We determine the biaxial strain in the (111) plane at which the minimum direct gap of LiF (rock salt) reaches 12.370 eV within 0.030 eV, using mBJ calculations in VASP. Input structures were relaxed with PBEsol in a separate step. Calculations are available only at the following settings: -2, -1, 0, +1 and +2 %.

The first setting, 0 %, yields 12.700 eV.

The result is above the target. A single run does not indicate the direction, so +2 % is tested next, giving 12.374 eV.

The target of 12.370 eV is thus reached within tolerance after two runs.